Runs with r2SCAN in the unnamed plane-wave code were used to locate the pressure at which the c-axis Drude plasma energy of La (hcp) equals 5.62 eV to within 0.07 eV. We can run the calculations at 0, 2, 4 and 8 GPa and at no other setting.

A first calculation at 0 GPa returns 5.45 eV. The first result, taken at the outermost setting, was under the target. The search can only move one way from there, so 2 GPa followed, giving 5.62 eV. That meets the target of 5.62 eV: at 2 GPa the value is 5.62 eV, after two runs in total.